For CaMgSO (R3m), we look for the pressure at which the minimum direct gap equals 3.362 eV within a tolerance of 0.010 eV. The answer is found by running HSE06@PBE calculations in GPAW at several settings. The calculations start from crystal structures that had previously been relaxed with PBEsol. Runs can be carried out at 0, 2.5, 5 and 7.5 GPa and at no other settings.

The first run, at 0 GPa, gives 3.285 eV.

The search began at one end of the settings, where the result turned out too low. Only one direction was left open after that, and the following run, at 2.5 GPa, gave 3.359 eV.

This is within the tolerance of the target, so the search ended here after two runs.